At what biaxial strain in the (001) plane does MgSn5O6 (P4mm) reach a band gap of 0.90 eV, to within 0.03 eV? To find out, we run rev-vdW-DF2 calculations in Quantum ESPRESSO at several settings. The settings available for a run are -1.5, 0, +1.5 and +3 %, and nothing in between.

Running at -1.5 % first, we obtain 0.47 eV. With the first run at the end of the range already too low, every remaining candidate lies on one side. The workflow picks 0 % and obtains 0.65 eV. Going by a straight line through the two latest results, the target should be at roughly +2.1 %. So we take +1.5 %, the nearest available, and obtain 0.83 eV. The direction is right and the step was too short. Going on to +3 %, we get 1.00 eV. This search finishes without a setting inside the tolerance. The target of 0.90 eV sits between the results of the neighbouring settings +1.5 % and +3 %. The better of the two is +1.5 %, giving 0.83 eV, and a straight line between them meets the target at roughly +2.1 %.